Which of 12 crystals that contain yttrium has an elastic constant C12 of 108.77 GPa, to within 4.00 GPa? To answer this, candidates are calculated one after another with MACE-MPA-0 in MACE. For each candidate, the mean nearest-neighbour distance is available from earlier calculations. The values are as follows.

```
candidate	structure	mean nearest-neighbour distance (Å)
YZn2	cubic Laves	2.88
YSc3N	Pm-3m	2.51
LaYCr2O6	R3	2.07
La3YCl4O4	I4mm	2.59
LaYSc2O6	P-3m1	2.13
YFeNi3Cu	P-6m2	2.51
SmYAu2Bi4	P4mm	3.16
YNbSi2O8	I-4m2	1.74
Y3AlO6	R3	2.05
YZn	CsCl type	3.10
YVNi2Sn2	R3m	2.53
LiYSO	P3m1	2.19
```

For crystals that contain yttrium, earlier results indicate that the elastic constant C12 is mostly lower where the mean nearest-neighbour distance is larger. This trend is used to choose the next candidate.

Starting with Y3AlO6, one obtains an elastic constant C12 of 136.64 GPa. This is too high, so a crystal with a larger mean nearest-neighbour distance is taken next. The choice is YSc3N, with a mean nearest-neighbour distance of 2.51 Å, and it gives 48.21 GPa. Drawing a straight line through the two most recent results, one expects the target at a mean nearest-neighbour distance of roughly 2.19 Å. Among those left, LiYSO (2.19 Å) is nearest, and its result is 79.42 GPa. This is too low, so a crystal with a smaller mean nearest-neighbour distance is taken next. The choice is LaYCr2O6, with a mean nearest-neighbour distance of 2.07 Å, and it gives 147.82 GPa. According to a linear estimate based on the last two results, the target corresponds to a mean nearest-neighbour distance of about 2.14 Å. LaYSc2O6, at 2.13 Å, is the closest candidate remaining and gives 111.25 GPa. Accordingly, this is the crystal sought, and the search is concluded.